# The strain along [001] under uniaxial stress needed for a given transverse strain of Ge (diamond)

The question here is at which strain along [001] under uniaxial stress the transverse strain of Ge (diamond) reaches 0.562 %, within 0.050 %. Calculations with PBE in GPAW 26.7.0 answer it. Since the calculations can only be done at -2, -1, +1 and +2 %, the question really comes down to which of these settings gets closest.

I started at −1 %, which gives 0.280 %.
The current result is too low, and a crystal that is stretched in one direction usually shrinks across it. Putting those two together, the next setting to try was −2 %. It gave 0.558 %.
That is within the tolerance, so the search stops here.